The aim is to find, among 12 crystals that contain bismuth, a crystal whose band gap comes to 0.72 eV within 0.05 eV. The band gap of one candidate at a time is calculated with LDA in GPAW. The calculations start from crystal structures that had previously been relaxed with r2SCAN. Before any calculation of the target property, the mean atomic mass of every candidate was already available, as listed below.

```
candidate             mean atomic mass (u)
ScBiO3 (I4/mcm)                      60.39
GaPt6Bi (P4/mmm)                    181.15
CuBiTeO (P4/nmm)                    104.03
InAu2BiO4 (P-3m1)                    97.72
LiHfTiBiO6 (F-43m)                   53.83
Ca2Mg4Bi3Sb (P3m1)                   92.61
GaIn2BiP2 (P3m1)                     95.05
Sc2NbPb4BiO12 (Pmm2)                 70.63
SrPt2BiP (I4mm)                     143.55
Ga2BiAs (P-4m2)                     105.84
NbBiO4 (Cmc2_1)                      60.98
Tl3BiSe3 (R3m)                      151.29
```

For crystals that contain bismuth, earlier results show that the mean atomic mass and the band gap mostly move in opposite directions, with a higher mean atomic mass usually meaning a smaller band gap. This pattern guided which candidates were tried.

Calculating LiHfTiBiO6 first yields a band gap of 1.23 eV. The result is too high. A crystal with a higher mean atomic mass is chosen next, namely Ca2Mg4Bi3Sb, with 92.61 u, and the calculation gives 0.72 eV. That result matches the target of 0.72 eV, so this crystal is the one that was sought.